## Which of the crystals of space group C2/m has the wanted shear modulus

Among 9 crystals of space group C2/m, we look for a shear modulus of 150.6 GPa, within 5.0 GPa. Calculations with PET-OMAD-S in UPET handle one candidate at a time. The formation energy of every candidate is known from previous calculations. Here they are.

\begin{tabular}{lr}
\hline
candidate & formation energy (eV/atom) \\
\hline
AgAu6 & -0.0189 \\
BaSrPd4P4 & -0.8466 \\
Pb6Te5Se & -0.3947 \\
Cu3Au4PdSn4 & -0.1818 \\
Tl2BiSbS4 & -0.3863 \\
NbW6 & -0.0199 \\
CaAsP2 & -0.6153 \\
Hf6CN5 & -1.8210 \\
ZrHf4C5 & -0.9939 \\
\hline
\end{tabular}

Among crystals of space group C2/m, a higher formation energy usually goes with a lower shear modulus. The search uses this as a guide. First up is AgAu6, with a result of 23.7 GPa. The result falls short. We turn to a crystal with a lower formation energy: ZrHf4C5, at −0.9939 eV/atom. Its result is 153.9 GPa. This crystal matches 150.6 GPa closely enough. The search is over.